# Searching crystals of space group P2_1/m for a given maximum zone-centre phonon frequency without LO shift

The question is which of 10 crystals of space group P2_1/m has a maximum zone-centre phonon frequency without LO shift of 237.0 cm⁻¹, within 7.0 cm⁻¹. To answer it, the maximum zone-centre phonon frequency without LO shift is calculated with PET-OMat-S in UPET, one candidate after the other. The table lists the bulk modulus of each candidate, taken from earlier calculations.

```
candidate  bulk modulus (GPa)
NiRuSiGe               163.28
VMoGe4                 139.04
NiIrGe2                145.93
PdPt2Si                149.30
NiMoSiGe               155.26
CoPtB2                 250.02
PtIrSiGe               176.89
ZrNbSi2                160.32
PdPtGe2                131.86
HfNb                   116.69
```

Within crystals of space group P2_1/m, those with a higher bulk modulus have mostly shown a higher maximum zone-centre phonon frequency without LO shift in earlier results, and this guides the search.

The search begins with CoPtB2. Its maximum zone-centre phonon frequency without LO shift is 765.0 cm⁻¹. Too high. A lower bulk modulus should help, so VMoGe4 (139.04 GPa) comes next and yields 306.0 cm⁻¹. A linear estimate based on the last two results points to a bulk modulus of about 122.36 GPa, and HfNb, the nearest remaining candidate at 116.69 GPa, yields 174.1 cm⁻¹. A linear estimate from the last two results places the target near a bulk modulus of 127.35 GPa. The closest remaining candidate is PdPtGe2 (131.86 GPa), which yields 232.4 cm⁻¹. The result is close enough to 237.0 cm⁻¹, so this crystal is the one the search was looking for.